Which of 8 films that contain palladium has a surface energy of 1.83 J/m², within 0.03 J/m², is determined by calculating the surface energy for one candidate at a time with LDA in the unnamed plane-wave code.

For each candidate, the mean nearest-neighbour distance has been obtained in earlier calculations. The values are as follows.

| candidate | crystal structure | film | mean nearest-neighbour distance (Å) |
|---|---|---|---|
| ThPd2Si2(100) | I4/mmm | 4.2 Å | 2.506 |
| Co2Ni2Pd(110) | I4mm | 7.1 Å | 2.364 |
| Pd2Si(10-10) | P-62m | 5.6 Å | 2.372 |
| NiPdSi2(010) | P2_1/m | 6.7 Å | 2.251 |
| NiPdGe2(010) | Pmc2_1 | 5.9 Å | 2.384 |
| LaPd2As2(100) | I4/mmm | 10.6 Å | 2.582 |
| Co3Pd2PtO6(100) | C2/m | 12.7 Å | 1.844 |
| PdPtSi2(010) | Pmc2_1 | 17.8 Å | 2.387 |

Earlier results for films that contain palladium show that those with a larger mean nearest-neighbour distance mostly have a lower surface energy. For films that contain palladium, this is used to guide the choice.

1. The first candidate is LaPd2As2(100), with a calculated surface energy of 1.29 J/m².
2. As the last value lies below the target, NiPdSi2(010), with a smaller mean nearest-neighbour distance of 2.251 Å, follows. It yields 1.95 J/m².
3. By linear estimate, the target corresponds to a mean nearest-neighbour distance of about 2.311 Å. The next candidate is therefore Co2Ni2Pd(110), whose mean nearest-neighbour distance is 2.364 Å. It gives 2.58 J/m².
4. Contrary to the rule of thumb, the value for Co2Ni2Pd(110) lies further from the target. The mean nearest-neighbour distance is therefore not the only factor, and the search goes on. As the last value lies above the target, ThPd2Si2(100), with a larger mean nearest-neighbour distance of 2.506 Å, follows. It yields 1.86 J/m².

This result is close enough to 1.83 J/m², and the crystal is taken as the one sought. In total, four runs were made.